**SiO2 (rutile): adjusting the biaxial strain in the (100) plane to match a given minimum direct gap**

The task: find the biaxial strain in the (100) plane at which SiO2 (rutile) has a minimum direct gap of 8.35 eV, give or take 0.04 eV. Each trial is a G0W0@PBE calculation run in ABINIT. A relaxation with PBEsol provided the crystal structures for these calculations. Keep in mind that results can be obtained for -1.6, -0.8, 0, +0.8 and +1.6 % only, so those are the settings we can check.

Run one is at +0.8 % and yields 7.69 eV. That is too low. From one run we cannot tell which way to go, so we try 0 % next. It gives 7.90 eV. A straight line through the last two runs reaches the target at about -1.71 %. The nearest available setting is -1.6 %, and it gives 8.35 eV. This meets the target of 8.35 eV within the tolerance, which took three runs in all.